A target mean nearest-neighbour distance among crystals of three elements

Target: a mean nearest-neighbour distance of 2.88 Å, within 0.05 Å, among 14 crystals of three elements. Each candidate is calculated with PBEsol in Quantum ESPRESSO, one after the other. The known mean atomic mass of the candidates is as follows.

```
candidate  structure  mean atomic mass (u)
Ba2TeS        P4/mmm                 108.6
InAgO         P4/mmm                  79.6
SrHg2As2      I4/mmm                 127.7
Cs2PdF6        Fm-3m                  54.0
Al3RhIr2      P4/mmm                  94.7
SnPbO3          Amm2                  74.8
ZrTi4N5         Immm                  35.3
HfRhSi         P-62m                 103.2
Li3GaN2     I4_1/amd                  19.8
CoNiSi2       Pmc2_1                  43.4
TaNbP2           P-6                  84.0
In2AgN        P4/mmm                  87.9
BaPb3Te4       Pm-3m                 158.7
La2AlSi         Amm2                  83.2
```

Earlier results for crystals of three elements show that those with a higher mean atomic mass mostly have a larger mean nearest-neighbour distance. The search uses this to choose the next candidate.

First calculated is SnPbO3. Its mean nearest-neighbour distance comes out as 2.11 Å. With the value too low, SrHg2As2 follows, with a higher mean atomic mass of 127.7 u. It yields 2.84 Å. With this value inside the tolerance, the crystal is the one sought, and the workflow finishes after two runs.